Which of the crystals that contain sulfur has the desired band gap?

Calculations with HSE06@PBE in GPAW are used to identify which of 12 crystals that contain sulfur reaches a band gap of 1.86 eV, within 0.02 eV, by taking the candidates one at a time. The structures used here were not relaxed with the same method but had been relaxed beforehand with r2SCAN+D3(BJ). The following table gives the known mean atomic mass of each candidate.

\begin{tabular}{lr}
\hline
candidate & mean atomic mass (u) \\
\hline
W2SeS3 (Pm) & 90.5 \\
Sn2Se3S (P3m1) & 84.4 \\
Ga4TeSeS2 (Cm) & 68.7 \\
HgPbS2 (R3m) & 118.0 \\
ZrS2 (CdI2 type) & 51.8 \\
InBi2SbS6 (Cm) & 84.7 \\
W2SeS3 (P2/m) & 90.5 \\
ZrSn3Se4S4 (P-3m1) & 74.3 \\
Hf2Se3S (Pm) & 104.3 \\
PtSnS4 (C2/m) & 73.7 \\
WMo3S12 (P4) & 53.5 \\
Hf3SeS5 (R3) & 86.1 \\
\hline
\end{tabular}

For crystals that contain sulfur, earlier results suggest that the mean atomic mass and the band gap tend to move in opposite directions: a higher mean atomic mass mostly comes with a smaller band gap. This guides the choice of candidates.

Our first calculation is for W2SeS3 (P2/m), and it returns a band gap of 1.40 eV. Because the last value is too low, the next candidate should have a lower mean atomic mass. ZrS2, at 51.8 u, is chosen and yields 1.86 eV. Because this result meets the target of 1.86 eV within the tolerance, this crystal is the one the search was after.